The aim is to find the biaxial strain in the (010) plane at which WMo3S8 (Pmm2) reaches an effective hole mass of 0.714 mₑ, to within 0.006 mₑ. We use rev-vdW-DF2 calculations, run in VASP. The settings we can compute are limited to 0, +1, +2 and +3 %.

The starting point is +3 %, with a result of 0.643 mₑ. A first run at the outermost setting gave a value that was too low. The only way to go from there is toward the other end, so we tried +2 % next and got 0.675 mₑ.

From a straight line through the two latest points, the target should lie near +0.8 %. At +1 %, the nearest available setting, we get 0.716 mₑ. That is within the tolerance, so the search stops here.